## Searching among crystals of space group Pm that contain sulfur for a given band gap

Task: among 11 crystals of space group Pm that contain sulfur, find one with a band gap of 0.47 eV ± 0.03 eV. Each candidate is calculated separately with PBEsol+D3(BJ) in GPAW. The calculations use structures relaxed previously with PBE+D3(BJ). For all candidates, the mean atomic mass is known in advance:

\begin{tabular}{lr}
\hline
candidate & mean atomic mass (u) \\
\hline
Ga2In6Se5S3 & 82.5 \\
Bi2Sb2Se3S3 & 99.5 \\
Ga4Se3S & 68.5 \\
Sn4TeSe5S2 & 88.5 \\
GaIn3Se3S & 85.4 \\
In4Se3S & 91.0 \\
In2SeS & 85.2 \\
Bi2Sb2TeSe3S2 & 109.0 \\
Sn4Te5SeS2 & 104.7 \\
Al4Se3S & 47.1 \\
Bi2SeS2 & 112.2 \\
\hline
\end{tabular}

In earlier results for crystals of space group Pm that contain sulfur, mean atomic masses and band gaps mostly move in opposite directions: a higher mean atomic mass, a smaller band gap. The selection follows this trend. Starting with In2SeS, the band gap comes out at 0.41 eV. The result is below the target. We move to a lower mean atomic mass and take Ga2In6Se5S3 (82.5 u), which gives 0.47 eV. This crystal matches the target value 0.47 eV, so the search stops after two runs.